### LiNbO3 (R-3c): reaching a set lattice parameter a by adjusting pressure

For LiNbO3 (R-3c), I want to know at which pressure the lattice parameter a equals 5.1655 Å to within 0.0070 Å. I run Quantum ESPRESSO with PBEsol at a series of settings to find out. My runs are restricted to 0, 3, 6 and 9 GPa.

At 0 GPa I get 5.1834 Å. The value so far was too high. Since pressure usually shortens the lattice parameters, I moved to 6 GPa, on the side this points to, and obtained 5.1215 Å. From a straight line through the two most recent points, the target should be near 1.7 GPa. Running at 3 GPa, the closest available setting, gives 5.1504 Å. Neither 0 GPa nor 3 GPa gives a result within the tolerance, although they are neighbouring settings and the target of 5.1655 Å lies between their results. The nearest I can get is 3 GPa, with 5.1504 Å. By a straight line between the two results, the target would be reached at about 1.6 GPa.

The following table gathers the runs discussed above, listed in the sequence in which I performed them.

```
pressure (GPa)   a (Å)
0               5.1834
6               5.1215
3               5.1504
```